At which biaxial strain in the (001) plane does the mean nearest-neighbour distance of TiMoN2 (Imm2) reach 2.1468 Å, within 0.0020 Å? This is answered with PBE calculations in VASP 6.6.1. The accessible settings are limited to -2.4, -1.6, -0.8 and 0 %, and no intermediate values can be run.

The search starts at −1.6 %, which gives 2.1335 Å. Because stretching a crystal usually moves its atoms apart, a value that is too low indicates which side to search next. The choice is −0.8 %, giving 2.1460 Å. Here the result falls within the tolerance, which concludes the search.